For SiC (zinc blende), the maximum zone-centre phonon frequency without LO shift is to be brought to 774 cm⁻¹, within 3 cm⁻¹, by varying the biaxial strain in the (001) plane. Calculations with PBEsol in Quantum ESPRESSO 7.5 supply the values. No setting other than 0, +1.5, +3 and +4.5 % is available for a run.

Starting at 0 %, the calculation returns 789 cm⁻¹. A value too high at the extreme setting leaves settings on one side only. Of these, +3 % comes next. Its result is 756 cm⁻¹. By a linear estimate from the two most recent runs, the target lies at about +1.4 %. At +1.5 %, the nearest available setting, the result is 773 cm⁻¹. This meets the tolerance. The search is complete.

Below, the same runs appear in tabular form, earliest first.

| strain (%) | max. phonon at Γ, no LO shift (cm⁻¹) |
|---|---|
| 0 | 789 |
| 3 | 756 |
| 1.5 | 773 |